Selecting from crystals of space group P-4m2 by elastic constant C11

Among 10 crystals of space group P-4m2, we seek one with an elastic constant C11 of 139 GPa ± 10 GPa, computing candidates in turn with SevenNet-0 using SevenNet 0.13.0.

Earlier calculations give the volume per atom of each candidate:

```
candidate,volume per atom (Å³)
Zr2HfTiSe8,23.2
Hf3WO8,11.1
KMnCuN2,14.5
Gd2AuSn4,26.9
Ca2MnFeSi2,19.5
LuTaSe4,23.3
Al2Ga4Sb3P3,24.8
Rb3K3Cu2O2,33.4
Zr2HfMoO8,11.2
AlInAs2,26.5
```

The choice is guided by earlier results for crystals of space group P-4m2: those with a larger volume per atom mostly have a lower elastic constant C11. For AlInAs2, the first candidate, the elastic constant C11 is 89 GPa. To raise the result, the next candidate has a smaller volume per atom: Zr2HfTiSe8 at 23.2 Å³, yielding 121 GPa. Joining the last two results by a straight line gives a volume per atom of about 21.3 Å³ for the target. Ca2MnFeSi2, with 19.5 Å³, is nearest and gives 114 GPa. Contrary to the rule of thumb, Ca2MnFeSi2 moved the result away from the target. The volume per atom alone does not decide, and the search goes on. Since the value lies below the target, we turn to KMnCuN2, whose volume per atom is smaller at 14.5 Å³. It gives 142 GPa. This crystal fulfils the requirement, and the search is complete after four runs.